At which pressure does the exciton binding energy of Kr (fcc) reach 1.00 eV, give or take 0.05 eV? Calculations with HSE06+BSE in VASP can answer that. For the geometry, an earlier relaxation with HSE06+D3 was used. Results can be obtained for 0, 2, 4 and 6 GPa and nothing in between.

To begin with, a run at 0 GPa gives 2.01 eV.

The opening run sat at one end of the range of settings, and its value was too high. With only one direction left to explore, we move to 4 GPa, which produces 0.97 eV.

This is close enough to the target of 1.00 eV, and the search stops.

To hit 1.00 eV exactly, interpolation between the runs points to roughly 3.88 GPa.